Candidates for a given Young's modulus among crystals of space group Pmm2

The question addressed is which of 9 crystals of space group Pmm2 has a Young's modulus of 127.7 GPa, within 3.0 GPa. The Young's modulus is calculated one candidate at a time with r2SCAN in VASP 6.6.1. The following table lists the mean nearest-neighbour distance of the candidates, taken from earlier calculations.

| candidate | mean nearest-neighbour distance (Å) |
|---|---|
| Al4Sb3P | 2.53 |
| In4Sb3P | 2.70 |
| Ga4As3P | 2.41 |
| Ga4Sb3P | 2.51 |
| Hg4Te3S | 2.72 |
| YZrHf2 | 3.18 |
| In4BiSbP2 | 2.67 |
| TiWN2 | 2.15 |
| Al4As3P | 2.42 |

The selection is guided by a trend seen in earlier results for crystals of space group Pmm2: where the mean nearest-neighbour distance is larger, the Young's modulus is mostly lower.

A first calculation was made for Hg4Te3S, giving 34.8 GPa. To bring the result up, a candidate with a smaller mean nearest-neighbour distance is needed. The next calculation is for Al4Sb3P, with a mean nearest-neighbour distance of 2.53 Å, and gives 91.0 GPa. Drawing a straight line through the last two results gives a mean nearest-neighbour distance of about 2.41 Å for the target. Among those left, Ga4As3P (2.41 Å) is nearest, and it yielded 124.8 GPa. This is the crystal that was looked for, and no further candidates are examined. In total, three runs were required.